Al2AsP (Pmn2_1): which thickness of a film with (110) faces gives a minimum direct gap of 3.15 eV, to within 0.04 eV? Calculations with GLLB-SC in GPAW should answer this. These calculations use geometries relaxed earlier with r2SCAN. We are restricted to 3.4, 6.8, 10.2 and 13.6 Å. Any other setting cannot be run.

The first calculation, at 6.8 Å, comes out at 3.25 eV. Result above target, direction not yet known. A further run at 10.2 Å gives 3.16 eV. Inside the tolerance, so search finished. Total: two runs.